Biaxial strain in the (100) plane and the minimum direct gap of HfPtS4 (P2/m)

The runs below seek the biaxial strain in the (100) plane at which HfPtS4 (P2/m) has a minimum direct gap of 2.37 eV, within 0.01 eV. All of them were carried out with PBE0@PBE in GPAW 26.7.0. Structural relaxation was done in a separate, earlier step with PBE+D3(BJ), and the values here were computed on the resulting structures. The settings available for runs are -3.6, -2.4, -1.2 and 0 %, and each run uses exactly one of them.

The search begins at 0 %, where the result is 2.44 eV. The search began at one end of the settings, where the result turned out too high. Only one direction was left open after that, and the following run, at -2.4 %, gave 2.27 eV. A straight line through the last two runs reaches the target at about -1.0 %. The nearest available setting is -1.2 %, and the run there gives 2.36 eV. That result lies close enough to the target of 2.37 eV, and no further runs were needed.